Which of the 11 crystals that contain tellurium has an effective electron mass of 0.73 mₑ, give or take 0.02 mₑ? I checked one candidate at a time with GLLB-SC calculations in GPAW. For the geometries, I used structures relaxed with rev-vdW-DF2.

From calculations done before, the minimum direct gap of each candidate is as follows:

| candidate | minimum direct gap (eV) |
|---|---|
| Ge2TeSe (Pmc2_1) | 0.84 |
| ZnPbTe2 (P3m1) | 1.31 |
| Y2Ge2Te5 (P-3m1) | 1.53 |
| WMoTe2Se2 (Cm) | 1.36 |
| Ge8TeSe4S3 (Pm) | 1.29 |
| WMoTeSe3 (P3m1) | 1.13 |
| Mo4Te7S (Cm) | 1.08 |
| Mo4Te7Se (P3m1) | 0.80 |
| GeBiSbTe4 (R3m) | 0.72 |
| SnBi2Sb2Te7 (P3m1) | 0.44 |
| GeSnSb4Te8 (C2/m) | 0.35 |

The guide here was a trend from earlier results for crystals that contain tellurium, in which a larger minimum direct gap mostly comes with a larger effective electron mass. I started with Mo4Te7S, which gave 0.67 mₑ. Since the result was too low, I moved to a crystal with a larger minimum direct gap, WMoTeSe3 (1.13 eV), and got 0.72 mₑ. This one fits, and the search ended after two runs.